Search over pressure for a set lattice parameter a of AlCo (CsCl type)

The question is which pressure brings the lattice parameter a of AlCo (CsCl type) to 2.7949 Å, within 0.0030 Å. Calculations with PBEsol in VASP answer it. The available settings are 0, 3, 6 and 12 GPa. No others can be run.

At 3 GPa, the first result is 2.8085 Å. The value so far is too high. It is known that pressure usually shortens the lattice parameters. This points to 6 GPa. The run there gave 2.7953 Å. The result lies within the tolerance. No further runs are needed.